Our aim is a crystal with a band gap of 7.24 eV, within 0.20 eV, among 11 crystals that contain oxygen. We calculate candidates one after the other with LAK in VASP 6.6.1. These calculations start from structures that we relax beforehand with PBEsol.

Each candidate comes with a known mean atomic mass, listed below.

| candidate | structure | mean atomic mass (u) |
|---|---|---|
| La2YAl3O9 | Cmmm | 39.44 |
| ScAlBi2O6 | R3 | 58.59 |
| CO2 | P6_222 | 14.67 |
| TaSO | Pmn2_1 | 76.34 |
| HfPbO3 | cubic perovskite | 86.74 |
| Sc2WN2O2 | P-6m2 | 47.68 |
| Mg3ZnO4 | P4/mmm | 25.29 |
| AgReO4 | I4_1/a | 59.68 |
| WMoO5 | Fmm2 | 51.40 |
| In2AgAuO4 | P-6m2 | 74.81 |
| ScGaO3 | R3 | 32.54 |

The search relies on earlier results for crystals that contain oxygen, in which a higher mean atomic mass mostly comes with a smaller band gap. We start with In2AgAuO4, which gives 0.19 eV. To bring the value up, we take CO2, a crystal with a lower mean atomic mass of 14.67 u. The result is 7.10 eV. With this result the crystal matches 7.24 eV, and the search stops after two runs.